For TaNbC2 (P-6m2), the biaxial strain in the (10-10) plane is varied until the density comes within 0.02 g/cm³ of 10.95 g/cm³. All runs use PBEsol in CP2K. Runs are available only at 0, +0.75, +1.5 and +2.25 %.

The first run, at +1.5 %, gives 10.72 g/cm³.

The last result was too low. The choice of the next setting follows from the fact that stretching a crystal usually lowers its density. That setting is +0.75 %. It yields 10.82 g/cm³.

The last two points, joined by a straight line, meet the target at about -0.22 %. The closest setting on offer is 0 %. There the value is 10.94 g/cm³.

This is within the tolerance of the target. The search ends.

The table below lists every run in chronological order.

```
strain (%),density (g/cm³)
1.5,10.72
0.75,10.82
0,10.94
```